This workflow searches for the share of Ag replaced by Li that brings the density of AgBr (rock salt) to 4.409 g/cm³ (tolerance 0.200 g/cm³). Each run is a PBEsol calculation in VASP 6.6.1. Only the settings 0, 25, 75 and 100 % are available for runs in this workflow.

Starting at 100 % gives a value of 3.643 g/cm³. With the first run at the limit of the range giving too low a value, the remaining settings all lie on one side of it. Of these, 25 % is taken next. The result is 6.004 g/cm³. The last two runs, joined by a straight line, point to about 76 %. Running at the nearest available setting, 75 %, gives 4.391 g/cm³. With this value inside the tolerance, the workflow finishes.